For BaNi2As2 (C2/m), we seek the biaxial strain in the (001) plane at which the density equals 6.687 g/cm³ within 0.010 g/cm³, using CHGNet 0.3.0 calculations in the chgnet package. For reference, the available settings are -2, -1, 0, +1 and +2 %, and no others.

We begin at -1 %, which gives 6.623 g/cm³. So far the result is too low, and stretching a crystal usually lowers its density. The search therefore continues with -2 %, and the value becomes 6.693 g/cm³. The value is now close enough to 6.687 g/cm³, and the search ends after two runs. By interpolation, the value would equal 6.687 g/cm³ at about -1.91 %.